Identification of a crystal with a specified electron affinity among films that contain lithium

The objective was an electron affinity of 0.956 eV, within 0.010 eV, from one of 8 films that contain lithium. Candidates were calculated one after another in GPAW with PBE0@PBE. The geometries used were taken from prior relaxations with r2SCAN.

Earlier calculations had given the following values of band gap for the candidates.

```
candidate        crystal structure    film  band gap (eV)
Li2CN2(100)                 I4/mmm   7.3 Å          5.231
LiSi2N3(110)                Cmc2_1  13.8 Å          5.782
Li5AlO4(010)                  Pmmn   9.6 Å          5.349
Li4HN(001)                  I4_1/a   4.9 Å          2.671
LiH(001)                 rock salt  16.1 Å          3.915
Ba2Li2CS(11-20)              P-6m2   8.3 Å          1.005
Li2SiO3(110)                Cmc2_1   9.3 Å          6.531
Li3ICl2(110)                I4/mmm  11.0 Å          6.482
```

Among films that contain lithium, earlier data showed band gap and electron affinity mostly moving in opposite directions: a larger band gap usually meant a smaller electron affinity. Candidates were picked accordingly. Li4HN(001) was calculated first. Its electron affinity came out at 1.008 eV. Too high. The next candidate, LiH(001), had a larger band gap (3.915 eV) and gave 1.174 eV. LiH(001) did not follow the rule of thumb: its result moved away from the target. The band gap alone was therefore not decisive, and further candidates were calculated. Since the value exceeded the target, Li5AlO4(010) was chosen for its larger band gap of 5.349 eV. The result was 1.163 eV. To bring the value down, a larger band gap was needed. Li3ICl2(110), at 6.482 eV, was calculated and returned 0.956 eV. This crystal fulfilled the target, 0.956 eV, and the search ended after four runs.